We have 10 crystals that contain oxygen, and we want the one whose minimum direct gap comes to 5.68 eV, give or take 0.08 eV. Each candidate gets its own SCAN calculation in VASP 6.6.1. Before any of this, the structures had already been relaxed with r2SCAN+rVV10. The table below gives the mean atomic mass of each candidate, which we know in advance.

```
candidate         mean atomic mass (u)
ZnSeO4 (I4_1/a)                   34.7
ZnMoO4 (I4_1/a)                   37.6
HfTi2GeO8 (Pmm2)                  39.6
MgCdPb2O4 (P4mm)                  76.9
ZnWO4 (I4_1/a)                    52.2
SrSnBr2O2 (P4mm)                  66.4
B2O3 (R-3c)                       13.9
MgCdSn2O4 (P4mm)                  54.8
CdSnO2 (Pmn2_1)                   65.8
GeSnO2 (P4/nmm)                   55.8
```

Earlier results give a useful rule for crystals that contain oxygen: where the mean atomic mass is higher, the minimum direct gap is mostly smaller. We let this guide the choice.

Starting with GeSnO2, the minimum direct gap is 2.24 eV.

This is below the target. The next crystal is B2O3, whose mean atomic mass of 13.9 u is lower. It gives 5.70 eV.

We can stop here. B2O3 comes out at 5.70 eV, which is on target, after two runs.